I look among 12 crystals of three elements for one with a mean nearest-neighbour distance of 2.5896 Å, within 0.0500 Å. Each candidate is calculated separately with PBE in CP2K 2026.2. The mean atomic mass of each candidate is already known and listed below.

```
candidate,structure,mean atomic mass (u)
TlCu4Se3,P4/mmm,87
CrAl3O6,R3,23
SnPb3Se4,P4/mmm,132
Cd3HgS4,P-4m2,83
GeSn2Pb5,Pmm2,168
GaAgSi,half-Heusler,69
BaTiSe3,Amm2,84
Cs2PtI6,Fm-3m,136
CdCO3,R-3c,34
AlW2N3,Immm,73
Zr2NiPt,P4/mmm,109
ZrCrN2,P4/mmm,43
```

For crystals of three elements, a higher mean atomic mass has mostly gone with a larger mean nearest-neighbour distance in earlier results, and this guides my choice. I start with CdCO3. The calculation gives 1.5114 Å. Too low. The next candidate should have a higher mean atomic mass, so I pick SnPb3Se4 (132 u), which gives 3.0817 Å. By a straight line through the two latest results, the target should lie at a mean atomic mass near 101 u. The remaining crystal closest to this is Zr2NiPt (109 u). Its result is 2.8322 Å. The last two results, joined by a straight line, point to a mean atomic mass of about 87 u. I pick TlCu4Se3, the nearest remaining candidate with 87 u, which gives 2.5918 Å. So this crystal is the one I wanted, and I stop here.